Step by step: screening crystals that contain scandium for their density

Which of 14 crystals that contain scandium has a density of 6.406 g/cm³, within 0.100 g/cm³? We calculate the density with PET-MAD-S 1.6 in UPET 0.3.1, one candidate at a time.

For every candidate, the mean atomic mass is already known. The table lists it.

```
candidate,structure,mean atomic mass (u)
YSc2In2N5,Imm2,47.8
ScSe,NiAs type,62.0
LaSc2SbO6,R32,44.7
ScAl3Ga4P8,Fmm2,40.8
Sc2Ga,P6_3/mmc,53.2
ScBi,rock salt,127.0
ScIn5N6,P3m1,58.6
La3Sc3Zn2C2,P-4m2,70.6
ScAlSb2O6,R3m,41.1
ScAu,CsCl type,121.0
YSc4BN6,P2/m,30.3
ScNi2,cubic Laves,54.1
Sc2AlInN4,Pmmm,36.0
ScGaAsN,P3m1,50.9
```

For crystals that contain scandium, earlier results suggest that a higher mean atomic mass usually goes with a higher density. This helps us decide which candidate to try.

The first candidate is LaSc2SbO6, and its density comes out as 5.677 g/cm³.

Too low. The next candidate should have a higher mean atomic mass, so we take ScIn5N6, at 58.6 u, and get 6.327 g/cm³.

We are now close enough to the target of 6.406 g/cm³, and this crystal is the one we wanted.